We ask which of 10 crystals that contain tin has an effective electron mass of 0.050 mₑ, within 0.010 mₑ, and calculate the effective electron mass one candidate at a time with PBEsol+U in VASP.

The following table collects the minimum direct gap of the candidates, taken from earlier calculations.

| candidate | minimum direct gap (eV) |
|---|---|
| TiSnPb2O6 (Pm) | 2.3 |
| TiSnPb2O6 (I4mm) | 2.6 |
| GeSn3O8 (P2/m) | 0.8 |
| Ba2TiSnO6 (P4/mmm) | 2.3 |
| HfSi2SnO8 (Immm) | 2.5 |
| Cd3SnSe2S2 (P3m1) | 0.9 |
| TiSnPb2O6 (Fm-3m) | 2.6 |
| ZnSnAsP (I2_12_12_1) | 0.5 |
| Mg3Sn2O5 (I4/mmm) | 1.2 |
| SnSiO4 (F-43m) | 3.0 |

Earlier results for crystals that contain tin show that those with a larger minimum direct gap mostly have a larger effective electron mass. This guides the choice of candidates. We begin with SnSiO4, which gives 0.486 mₑ. Too high. The next candidate, GeSn3O8, has a smaller minimum direct gap (0.8 eV) and yields 0.179 mₑ. Since the value lies above the target, we choose a smaller minimum direct gap and calculate ZnSnAsP (0.5 eV), which gives 0.044 mₑ. That matches the target of 0.050 mₑ, and the search stops after three runs.